### Biaxial strain in the (001) plane required for a target Fermi velocity in TiAlPt2 (P4/mmm)

This section determines the biaxial strain in the (001) plane for which TiAlPt2 (P4/mmm) has a Fermi velocity of 3.970 ×10⁵ m/s, with a tolerance of 0.050 ×10⁵ m/s. The calculations were done with VASP at the r2SCAN level. Runs are limited to -3, -2, -1 and 0 %.

At −2 %, the calculated value is 4.339 ×10⁵ m/s. The value is too high, and the direction of change is not yet known, so a second run is made at −1 %, giving 3.936 ×10⁵ m/s. This is within the tolerance, and the search ends.